Tuning the ionisation energy of SiGe2P3 (single layer) by biaxial strain in its plane

At which biaxial strain in its plane does the ionisation energy of SiGe2P3 (single layer) reach 5.681 eV, within 0.006 eV? This was determined by PBE calculations in VASP. The setting may take the values 0, +1.5, +3 and +4.5 % and no others.

At 0 %, the initial calculation yields 5.701 eV.
With the first run at the outermost setting and its value too high, only settings on the opposite side are left to consider. The next run, at +1.5 %, gives 5.680 eV.
This value meets the target within the tolerance, and the search is therefore complete.
Between the runs, interpolation gives about +1.43 % as the setting for precisely 5.681 eV.